We look for the pressure that gives InP (zinc blende) a band gap of 1.182 eV, within 0.020 eV, using rSCAN calculations in VASP. Keep in mind that calculations are possible at 0, 2, 4 and 6 GPa only.

At 0 GPa, the first run gives 1.024 eV.

Since the starting setting was an extreme one and its result came out too low, the search can only move in one direction. Trying 4 GPa gives 1.322 eV.

From a linear estimate based on the last two runs, the target lies near 2.1 GPa. The closest setting we can use is 2 GPa, giving 1.183 eV.

The target of 1.182 eV is now met within the tolerance, and the search is complete.